The task is to find the biaxial strain in the (001) plane at which CdO (rock salt) has a strain normal to the plane of 2.33 %, to within 0.20 %. Calculations with HSE06, run in the unnamed plane-wave code, are used for this. The setting can take only the values -2, -1, +1 and +2 %, and each run uses one of these.

At +1 %, the starting point, the result is -1.05 %. Result so far: too low. Physical basis for the next step: a crystal that is stretched in a plane usually gets thinner across it. Next setting: -1 %, giving 1.12 %. The last two results, joined by a straight line, meet the target at about -2.1 %. At -2 %, the available setting closest to this, the result is 2.31 %. This agrees with the target of 2.33 % to within the tolerance, which ends the search after three runs.